Among 12 crystals that contain molybdenum, we searched for one with a mean nearest-neighbour distance of 2.368 Å to within 0.008 Å. Each candidate was calculated in turn with PBE+D3(BJ) as implemented in VASP.

The candidates and their known mean atomic mass are listed below.

\begin{tabular}{lrr}
\hline
candidate & structure & mean atomic mass (u) \\
\hline
WMoSeS3 & Cm & 75.82 \\
Ta2WMoS8 & Pmm2 & 74.85 \\
Mo2TeSe2S & Cm & 84.92 \\
TaVWMoO11 & R3m & 45.84 \\
TaMo3TeS7 & Cm & 68.40 \\
NbW2MoSe4S4 & P-6m2 & 83.39 \\
Mo4Se7S & R3m & 80.72 \\
VMoS4 & P-6m2 & 45.86 \\
ReW2MoS8 & P3m1 & 75.53 \\
TaNbMo2S8 & Imm2 & 60.19 \\
MoTeSe & R3m & 100.84 \\
PtMoTe2S2 & P-6m2 & 101.73 \\
\hline
\end{tabular}

In earlier results for crystals that contain molybdenum, crystals whose mean atomic mass is higher mostly have a larger mean nearest-neighbour distance. We rely on this trend when selecting candidates. For the first candidate, NbW2MoSe4S4, the mean nearest-neighbour distance came out as 2.485 Å. The last result exceeded the target. We therefore moved to a lower mean atomic mass and calculated Ta2WMoS8 (74.85 u), obtaining 2.433 Å. The last two results define a straight line that reaches the target at a mean atomic mass of about 64.18 u. The nearest remaining candidate, TaNbMo2S8 with 60.19 u, gave 2.430 Å. To lower the result, the next candidate needed a lower mean atomic mass. VMoS4, with 45.86 u, gave 2.369 Å. It is therefore the crystal that was looked for. The search required four runs.